At which pressure does the Fermi velocity of TaNbN2 (P-6m2) come to 4.611 ×10⁵ m/s, within 0.010 ×10⁵ m/s? We answer this with vdW-DF-C09 calculations in SIESTA. We can only run the calculation at 0, 3, 6 and 12 GPa.

We start at 0 GPa, which gives 4.549 ×10⁵ m/s. A first run at the outermost setting gave a value that was too low. The only way to go from there is toward the other end, so we tried 3 GPa next and got 4.612 ×10⁵ m/s. That is within the tolerance, so the search stops here.